# Dependence of the density of TiRu (CsCl type) on biaxial strain in the (111) plane

The question addressed was at what biaxial strain in the (111) plane the density of TiRu (CsCl type) would be 8.1 g/cm³, with a tolerance of 0.1 g/cm³. It was answered by a series of PBE calculations in VASP 6.6.1. Only the settings 0, +1.2, +2.4 and +3.6 % were accessible to the calculations.

A first calculation was carried out at 0 % and gave 8.5 g/cm³. The current value was too high, and because stretching a crystal usually lowers its density, the search turned to the side this implied. At +1.2 % the result was 8.4 g/cm³. Although the previous step moved towards the target, it fell short, and a run at +3.6 % followed. The result was 8.1 g/cm³. This met the target of 8.1 g/cm³ within the tolerance, and no further runs were made.